Goal: find the biaxial strain in the (010) plane at which the mean nearest-neighbour distance of Ir2RuWO8 (Cmmm) reaches 1.9700 Å, within 0.0010 Å. Calculated with PBE in SIESTA. We can compute at -1, -0.5, 0, +0.5 and +1 % and at no other settings.

Run 1, at 0 %, gives 1.9648 Å.
Value too low at this point. Stretching a crystal usually moves its atoms apart, so we try +0.5 % next. The run gives 1.9706 Å.
Close enough to 1.9700 Å. Search done after two runs.
Interpolated: 1.9700 Å exactly at about +0.448 %.